# Search over share of Br replaced by Cl for a wanted volume per atom of Mg2AsBr (R-3m)

The volume per atom of Mg2AsBr (R-3m) is to reach 22.396 Å³ within 0.070 Å³. The share of Br replaced by Cl needed is found by calculations with PBE in VASP. Runs are possible only at 0, 25, 50, 75 and 100 %.

At 50 % the value is 22.702 Å³.

The value is too high, and the direction is not yet known. A second run at 100 % gives 22.008 Å³.

The last two runs, joined by a straight line, put the target near 72 %. At 75 %, the closest setting available: 22.364 Å³.

The search is complete after three runs, as this result lies within tolerance.